### Finding the pressure at which TiAl (P4/mmm) reaches a given basal-plane product of resistivity and mean free path

Our task is to locate the pressure that brings the basal-plane product of resistivity and mean free path of TiAl (P4/mmm) to 7.713 ×10⁻¹⁶ Ω m², within 0.020 ×10⁻¹⁶ Ω m², by means of PBEsol calculations in GPAW 26.7.0. Only the settings 0, 2, 4, 6 and 8 GPa may be used for runs. Intermediate values are not accessible.

A first calculation at 2 GPa gives a value of 7.941 ×10⁻¹⁶ Ω m².

Because the value is too high and its dependence on the setting is not yet known, a second run follows at 0 GPa. It gives 8.097 ×10⁻¹⁶ Ω m².

From a linear estimate based on the last two runs, the target should be reached at about 4.9 GPa. The run at 4 GPa, the nearest possible setting, gives 7.809 ×10⁻¹⁶ Ω m².

Drawing a straight line through the two most recent points, we expect the target at roughly 5.3 GPa. The closest setting we can use is 6 GPa. It gives 7.713 ×10⁻¹⁶ Ω m².

The result is within the tolerance, so the target of 7.713 ×10⁻¹⁶ Ω m² is met and no further runs are needed.